The share of Ge replaced by Si at which the lattice parameter c of ZrFe6Ge6 (P6/mmm) equals 7.7625 Å, to within 0.0100 Å, is found by calculations in GPAW with PBEsol. Admissible settings: 0, 16.7, 50, 83.3 and 100 %. No intermediate values can be computed.

The first run, at 16.7 %, gives 7.9117 Å. The value is too high, and the direction is not yet known. A second run at 0 % gives 7.9631 Å. A straight line through the last two runs reaches the target at about 65 %. The nearest available setting is 50 %, which gives 7.8322 Å. A line through the last two points meets the target at about 77 %. The run at 83.3 %, the nearest setting, yields 7.7585 Å. The deviation from the target 7.7625 Å is within the tolerance. The search ends here.